Runs with PET-OMat-S in UPET are made on 11 crystals of space group R3 that contain tin, one candidate at a time, to find one with a minimum optical phonon frequency of 48.0 cm⁻¹ to within 3.0 cm⁻¹. From earlier work, the bulk modulus of each candidate is as follows.

| candidate | bulk modulus (GPa) |
|---|---|
| Zr3Sn3N8 | 117.9 |
| TiMn2SnO6 | 141.3 |
| Ir3RuSn4 | 170.8 |
| Hf3Sn3N8 | 126.1 |
| Ge7Sn5 | 47.2 |
| Ge3Sn3N8 | 122.5 |
| Ti2MnSnO6 | 116.3 |
| Mg2ZrSnS6 | 67.4 |
| CdCo2SnO6 | 152.2 |
| Ti3Nb3SnSb | 129.8 |
| HfNi2SnO6 | 160.0 |

For crystals of space group R3 that contain tin, earlier data show a higher minimum optical phonon frequency mostly accompanying a higher bulk modulus. That trend informs which candidate comes next.

The calculation for Ti3Nb3SnSb, the first candidate, gives 86.1 cm⁻¹. Above target, hence a candidate with a lower bulk modulus: Mg2ZrSnS6, with 67.4 GPa, giving 70.9 cm⁻¹. Since that is too high, Ge7Sn5 is run next for its lower bulk modulus (47.2 GPa). It gives 39.9 cm⁻¹. No match found over three runs. The search rule, taken with the results to date, points to a bulk modulus between 47.2 GPa and 67.4 GPa for the crystal we are after. None of the candidates not yet tried lies in that interval. The closest was Ge7Sn5, at 39.9 cm⁻¹.